This section follows a search for the strain along [1-100] under uniaxial stress at which the refractive index at 589 nm of ZrS2 (CdI2 type) equals 3.768 within 0.006, using mBEEF in VASP. These calculations start from structures relaxed with HSE06+D3, not with the method used for the properties themselves. We cannot choose the setting freely, because runs are possible only at 0, +0.5, +1 and +1.5 %.

We start at 0 % and obtain 3.832. Since the first run, made at the end of the range, gave a value that was too high, every setting that could lower it lies on the same side. We take +0.5 % next and find 3.806. From a straight line through the two latest points, the target should lie near +1.23 %. The closest setting available, +1 %, yields 3.779. The last step went the right way but not far enough, so the next run is at +1.5 %, further on. It gives 3.751. No setting meets the tolerance. The target of 3.768 falls between the results for the neighbouring settings +1 % and +1.5 %, and there is no setting between these two to try. Of the two, +1 % comes closer, giving 3.779. Interpolating linearly, we would expect the target near +1.20 %.